**Among crystals of space group Amm2, a crystal with the right mean nearest-neighbour distance**

Which of 9 crystals of space group Amm2 has a mean nearest-neighbour distance of 2.495 Å, within 0.030 Å? To find out, the mean nearest-neighbour distance is calculated with r2SCAN in GPAW, one candidate at a time.

The following table gives the known mean atomic mass for every candidate.

| candidate | mean atomic mass (u) |
|---|---|
| Ti3VSi8 | 34.9 |
| PtRu2W | 145.3 |
| SrHf2SnO6 | 65.9 |
| Ba2NbBiO6 | 67.3 |
| ZrHf3Si8 | 70.9 |
| In3Cu2Sn | 98.4 |
| AgAu2Sb | 155.9 |
| SnPbSeS | 109.2 |
| TiAl3CuPt | 64.6 |

Past results for crystals of space group Amm2 suggest that a higher mean atomic mass mostly comes with a larger mean nearest-neighbour distance. The search leans on that tendency when picking candidates. The search starts with AgAu2Sb, which gives 2.839 Å. That is too high, so the next candidate should have a lower mean atomic mass: SnPbSeS, with 109.2 u. It gives 2.690 Å. Drawing a straight line through the two latest results suggests a mean atomic mass of roughly 48.1 u. The nearest remaining candidate is Ti3VSi8, at 34.9 u, which yields 2.479 Å. The result sits close enough to the target to settle the matter, and the search ends with this crystal after three runs.